The task for LaYAl2O6 (I-42m) is to find the pressure that brings its lattice parameter a to 5.2834 Å, within 0.0020 Å, using MACE-MPA-0 calculations in MACE. Of all possible settings, only 0, 1.5, 3 and 4.5 GPa can be used in a run.

Run 1, at 0 GPa, comes out at 5.3272 Å. Because pressure usually shortens the lattice parameters, a value that is too high means stepping toward 1.5 GPa. Result: 5.3121 Å. Drawing a straight line through the two latest results puts the target at about 4.4 GPa, so 4.5 GPa is used as the nearest available setting. Result: 5.2836 Å. This meets the tolerance. Search finished.